Which of the crystals of three elements has the density we want

You wanted to know which of the 11 crystals of three elements has a density of 5.95 g/cm³, within 0.30 g/cm³. Since the density has to be calculated for one candidate at a time, I ran them one after another with PBE in Quantum ESPRESSO.

Below is a table of the candidates with their mean atomic mass, known in advance.

```
candidate  structure  mean atomic mass (u)
NbAlB4          Pmmm                 27.19
Na2V3Cl8        R-3m                 37.11
CuBiF4          R-3m                 58.09
LuYO3           P3m1                 62.37
Co3NiSi4        P2_1                 43.48
BaClF         P4/nmm                 63.93
Hf3InN4        Pm-3m                 88.29
Ta6CN2          P312                125.08
ZrTi2N3         Immm                 38.16
ZrNbN2          R-3m                 53.04
Mn2CoNi         P2/m                 56.88
```

Among crystals of three elements, a higher mean atomic mass has mostly gone with a higher density in earlier results, which helped decide which candidate to try.

For Hf3InN4, the first one I calculated, the result was 12.03 g/cm³.

This was too high, which called for a lower mean atomic mass. I chose Co3NiSi4 at 43.48 u, and the result was 6.58 g/cm³.

From a straight line through the last two results I estimated a mean atomic mass of about 38.30 u, and ZrTi2N3, at 38.16 u, was the closest one still untried. Its result was 6.03 g/cm³.

That matches 5.95 g/cm³, so this crystal is the one the search was after.